Au8SO3 (P-42m): finding the biaxial strain in the (001) plane that gives the wanted minimum direct gap

To find the biaxial strain in the (001) plane at which the minimum direct gap of Au8SO3 (P-42m) comes to 0.696 eV, give or take 0.005 eV, I did a series of r2SCAN+rVV10 runs in VASP. All structures come from an earlier relaxation with PBEsol. The only settings available for runs are -1.6, -0.8, 0, +0.8 and +1.6 %.

At 0 % the result is 0.729 eV. Too high so far. With only one point the direction is unclear, so the second run is at −0.8 %, giving 0.695 eV. This lies within the tolerance, which ends the search after two runs.